### Selecting a crystal by elastic constant C44 from crystals of space group P-62m

We search 10 crystals of space group P-62m for an elastic constant C44 of 103 GPa, within 4 GPa, running PBEsol in GPAW on a single candidate at each step. For each candidate, earlier calculations supply the volume per atom, shown in the table that follows.

```
candidate    volume per atom (Å³)
Zr3Ti3SiGe2                  17.5
Ti3Nb3SiGe2                  15.9
Ti3Ta3SiGe2                  15.8
NaSrSb                       31.0
W6Si2Ge                      14.7
BaI2                         40.4
TiWGe                        15.5
BaCl2                        28.2
Ta2NbP3                      15.5
BaLiP                        25.1
```

Earlier results for crystals of space group P-62m show that those with a larger volume per atom mostly have a lower elastic constant C44. This guides the choice of the next candidate.

The search begins with Ta2NbP3. Its elastic constant C44 comes out at 210 GPa.

Too high, so we turn to NaSrSb, whose volume per atom of 31.0 Å³ is larger. It gives 26 GPa.

We next calculate BaLiP, whose volume per atom of 25.1 Å³ lies nearest to the estimate of about 24.5 Å³ from a straight line through the last two results. It gives 31 GPa.

Since the value is too low, the next choice is Ti3Ta3SiGe2, with a smaller volume per atom of 15.8 Å³. The calculation returns 116 GPa.

Joining the last two results by a straight line gives a volume per atom of roughly 17.2 Å³. We take Zr3Ti3SiGe2 (17.5 Å³), the nearest candidate left, and obtain 105 GPa.

This crystal matches the target of 103 GPa, so no further candidate is needed.